**Screening of films with (110) faces for a given electron affinity**

Candidates are taken from 14 films with (110) faces and calculated one by one with GPAW 26.7.0 at the HSE06@PBE level, until one has an electron affinity within 0.1 eV of 1.2 eV. Before the property calculations, each structure was relaxed with PBE.

The table lists the band gap of every candidate, taken from earlier calculations.

```
candidate     crystal structure                     film  band gap (eV)
RbNaHI(110)                P4mm                    6.1 Å            4.1
BaSrO2(110)              P4/mmm                   10.9 Å            3.3
BaSrCl4(110)                  –  10 Å, Sr at the surface            5.8
Si(110)                 diamond         11.6 Å, H-capped            1.6
LiNO2(110)                 Imm2                   13.9 Å            4.0
ZnTe(110)           zinc blende                    6.5 Å            2.4
Li2O(110)          antifluorite                   13.1 Å            4.9
MgSnAs2(110)              I-42d                    6.5 Å            1.0
ZnSe2(110)                 Pa-3                    6.7 Å            1.6
CdTe(110)                     –   9 Å, Te at the surface            2.0
Ga2O3(110)                 C2/m                    6.0 Å            3.9
ZnO(110)            zinc blende                    4.9 Å            3.1
ZnS(110)            zinc blende                    3.9 Å            3.9
CaHF(110)          half-Heusler                    5.8 Å            4.7
```

The choice of the next candidate follows a trend seen in earlier results for films with (110) faces: a larger band gap mostly comes with a smaller electron affinity.

Candidate 1: LiNO2(110), result 3.5 eV.

Above target. A candidate with a larger band gap is taken: Li2O(110), band gap = 4.9 eV, giving 1.3 eV.

This crystal fits the search, which ends after two runs.